### Adjustment of biaxial strain in the (001) plane to reach a prescribed band gap for YIn2N3 (Immm)

Sought is the biaxial strain in the (001) plane at which YIn2N3 (Immm) has a band gap of 0.779 eV, within 0.007 eV. Calculations with rSCAN in VASP are used. The calculations were based on structures previously relaxed with PBE. Calculations can be carried out only at -0.8, 0, +0.8 and +1.6 %.

Starting at 0 %, the result is 0.740 eV. Since the result is too low and one run does not show the direction, +1.6 % is tried next. The result is 0.637 eV.

A linear estimate from the last two runs puts the target near −0.61 %. At −0.8 %, the closest setting available, 0.782 eV is obtained. The target of 0.779 eV is thus met within the tolerance, and the search is concluded after three runs.

The table below gives every run described above, in the sequence in which the runs were carried out.

| strain (%) | band gap (eV) |
|---|---|
| 0 | 0.740 |
| 1.6 | 0.637 |
| −0.8 | 0.782 |